### On the choice of share of Ge replaced by C that gives SiGe (wurtzite) a desired lattice parameter a

This section follows a search for the share of Ge replaced by C that gives SiGe (wurtzite) a lattice parameter a of 3.057 Å, within 0.040 Å, the lattice parameter a being calculated with PET-MAD-S 1.6 in UPET. At our disposal are runs at the settings 0, 25, 50, 75 and 100 % and at no others, and it is within this set that the answer has to be found.

Starting at 50 %, one obtains 3.413 Å.

The value is above the target, and a single run leaves open which way to go. A further run is therefore made at 75 %, with the result 3.180 Å.

The change was in the right direction but fell short, and a run at 100 %, further along, gives 3.079 Å.

That is close enough to 3.057 Å, so no further run is needed.